The task is to find, among 15 crystals of space group Pc, one with a minimum direct gap of 3.6 eV, give or take 0.1 eV. Each candidate is calculated in turn with PBEsol in Quantum ESPRESSO.

Previous work has computed the volume per atom for each candidate. The table collects these values.

```
candidate,volume per atom (Å³)
ScIn3N4,15.068
CaZrCu2S4,17.108
Na2CaZrS4,20.861
CaLi2ZrS4,18.976
HgSe2C2,26.106
Li2BeSiO4,8.827
ZrTiO4,10.837
HfSnS4,19.900
Cs2ZnCdO3,18.412
Mg2SiGeN4,11.217
NaCuI2O6,16.099
NaLiI2O6,16.825
Zn2SiGeN4,10.790
ZrGeO4,10.530
Fe2GeSeS2,14.095
```

Past calculations on crystals of space group Pc point to a trend. A larger volume per atom mostly comes with a smaller minimum direct gap. This guides the choice of candidates.

Starting with NaCuI2O6, we get 1.2 eV.

The result falls short. We turn to a crystal with a smaller volume per atom: ZrGeO4, at 10.530 Å³. Its result is 3.6 eV.

This crystal matches 3.6 eV closely enough. The search is over.